Calculations with revPBE in SIESTA were used to find the share of Mg replaced by Cd at which Mg5ZnO6 (C2/m) has a lattice parameter b of 3.05 Å, within 0.02 Å. No setting other than 0, 40, 60, 80 and 100 % is accessible to the calculations.

A first calculation at 60 % yielded 3.22 Å. The value was too high, but one run cannot show the direction. We therefore ran a second calculation at 40 % and obtained 3.18 Å. The last change moved toward the target but fell short. A run further on, at 0 %, gave 3.05 Å. This lies within the tolerance of the target value. No further runs are needed.

The following table summarizes every run in the sequence in which it was carried out.

```
share replaced (%)  b (Å)
60                   3.22
40                   3.18
0                    3.05
```